# Sc4InN5 (Immm): determination of the biaxial strain in the (010) plane that yields a specified strain normal to the plane

For Sc4InN5 (Immm), the biaxial strain in the (010) plane was sought at which the strain normal to the plane equals -0.77 % to within 0.10 %, using VASP with PBE. Runs can be carried out at -1.6, -0.8, +0.8 and +1.6 % and at no other settings.

The first setting tested was -1.6 %, giving 1.15 %. Because a crystal that is stretched in a plane usually gets thinner across it, a result that is too high indicates on which side the next setting lies. -0.8 % was therefore run, giving 0.56 %.

A straight line through the last two runs reaches the target at about +1.00 %. The nearest available setting, +0.8 %, gave -0.54 %. The last step went in the right direction but not far enough, so the next run was made further on, at +1.6 %. It gave -1.05 %. It was found that -0.77 % falls between the results for +0.8 % and +1.6 %, which are neighbouring settings, while neither result is within the tolerance. The search was therefore ended without a match. +0.8 % is the closest, at -0.54 %. A linear estimate places the target at about +1.16 %.

For reference, the runs described above are tabulated below in order of execution.

| strain (%) | normal strain (%) |
|---|---|
| -1.6 | 1.15 |
| -0.8 | 0.56 |
| 0.8 | -0.54 |
| 1.6 | -1.05 |